Tuning the strain normal to the plane of Si2GeSn (P-4m2) by biaxial strain in the (001) plane

The aim is to find the biaxial strain in the (001) plane at which the strain normal to the plane of Si2GeSn (P-4m2) reaches -1.6 %, within 0.2 %. This is determined with LDA calculations in GPAW 26.7.0. Runs are available at -2, -1, +1 and +2 % and at no intermediate or further settings.

The first run, at -2 %, gives 1.7 %. The result so far is too high. Since a crystal that is stretched in a plane usually gets thinner across it, the next run used -1 %, which gave 0.8 %.

A linear estimate from the last two results gives about +1.7 %. The closest setting that can be used is +2 %, and it gives -1.7 %. The result is within the tolerance, which ends the search. In total, three runs were needed.